Goal: find the biaxial strain in the (001) plane that brings the Fermi velocity of NaInO (P4/mmm) to 5.512 ×10⁵ m/s, give or take 0.030 ×10⁵ m/s. Method: LDA, code: SIESTA. Calculations can be done at -2.4, -1.2, 0, +1.2 and +2.4 %, and at no other setting.

Our first setting is 0 %. It gives 5.740 ×10⁵ m/s. That is too high, and a single run does not tell us which way to go, so we make a second run at +1.2 %. It gives 5.610 ×10⁵ m/s. A straight line through the last two runs reaches the target at about +2.1 %. The nearest setting we can use is +2.4 %, and it gives 5.509 ×10⁵ m/s. This is close enough to the target of 5.512 ×10⁵ m/s, and the search stops after three runs.